This search concerns Na4SiGeO6 (Cm): which share of O replaced by S brings its mean nearest-neighbour distance to 2.15 Å, within 0.02 Å? Each run is a calculation with SevenNet-l3i5 in SevenNet. The runs are restricted to the settings 0, 16.7, 66.7, 83.3 and 100 %. Intermediate values cannot be computed.

At 0 %, the first calculation yields 1.90 Å. The first value, obtained at the extreme setting, falls short of the target. Only one side is left open, and the next run, with 16.7 %, gives 1.93 Å. Going further in the same direction, to 66.7 %, gives 2.15 Å. The target is 2.15 Å, and this result falls within the tolerance. The search ends after three runs.